The question is at which share of K replaced by Rb the lattice parameter a of K3Ta3B2O12 (P-62m) reaches 8.862 Å, within 0.003 Å. Calculations with PBEsol in SIESTA 5.4.2 are used to answer it. The accessible settings are limited to 0, 33.3, 66.7 and 100 %, and the answer is therefore confined to these values.

The first run, at 33.3 %, gave 8.828 Å.

The value falls short of the target, and one run alone does not indicate the direction. A second run at 100 % gave 8.861 Å. This result falls within the accepted tolerance around the target of 8.862 Å. No further setting was tested.